This memo sets out a search among 11 crystals that contain iron for a net spin moment per atom of 1.65 μB within 0.05 μB, calculating one candidate at a time with RPBE in VASP. All structures were first relaxed at the PBE level. The density of states near the Fermi level of each candidate is known from earlier calculations and is listed below.

| candidate | structure | DOS within 0.2 eV of the Fermi level (states/eV per atom) |
|---|---|---|
| V3Ga2Fe3C2 | P-4m2 | 0.862 |
| FeCu2SnS4 | I-42m | 0.291 |
| Fe4C | Pm-3m | 1.077 |
| Cr3Ga2Fe3C2 | P-4m2 | 0.769 |
| MnFeCo3Pd3 | P4mm | 0.939 |
| MnFe3 | Cmmm | 1.004 |
| MnFeCo2Ni4 | P-4m2 | 0.905 |
| LaFeO3 | cubic perovskite | 0.473 |
| Nb3Ga2Fe3C2 | P-4m2 | 0.698 |
| Fe7Ni | Im-3m | 0.856 |
| FeGe3Te2SeS | Pm | 0.303 |

Past results for crystals that contain iron suggest that a higher density of states near the Fermi level mostly means a larger net spin moment per atom, and this is used to guide the search.

FeCu2SnS4 was calculated first and gives 0.49 μB.

This is below the target, so a crystal with a higher density of states near the Fermi level was chosen next: Nb3Ga2Fe3C2, whose density of states near the Fermi level is 0.698 states/eV per atom. It gives 0.55 μB.

The value falls short of the target. We therefore moved to MnFe3, whose density of states near the Fermi level is higher at 1.004 states/eV per atom, and obtained 1.85 μB.

The last two results, joined by a straight line, point to a density of states near the Fermi level of about 0.957 states/eV per atom. MnFeCo3Pd3, with 0.939 states/eV per atom, is the closest remaining candidate and gives 1.60 μB.

This crystal meets the requirement, and no further candidates need checking.